The task is to find, among 10 crystals of space group I-4, one whose maximum zone-centre phonon frequency without LO shift equals 137.85 cm⁻¹ within 20.00 cm⁻¹. Each candidate is calculated in turn with SevenNet 0.13.0 at the SevenNet-l3i5 level.

Earlier calculations have given the bulk modulus for every candidate. These values are collected below.

```
candidate   bulk modulus (GPa)
HfGe2SnO8                  194
Cu2HgSnSe4                  53
Si4PbC5                    180
Si4GeC5                    196
LiGa2CuSe4                  44
GaTlCu2S4                   67
HfSi4C5                    192
CdHg4Te4Se                  35
Mg4ScNbO8                   84
Si4SnC5                    190
```

For crystals of space group I-4, a higher maximum zone-centre phonon frequency without LO shift has mostly been found together with a higher bulk modulus in earlier results, and candidates are chosen on this basis.

The first candidate is Cu2HgSnSe4, and its maximum zone-centre phonon frequency without LO shift comes out as 197.87 cm⁻¹. As the value lies above the target, CdHg4Te4Se is selected, having a lower bulk modulus of 35 GPa. It gives 144.56 cm⁻¹. This is the crystal that was sought, and the search ends after two runs.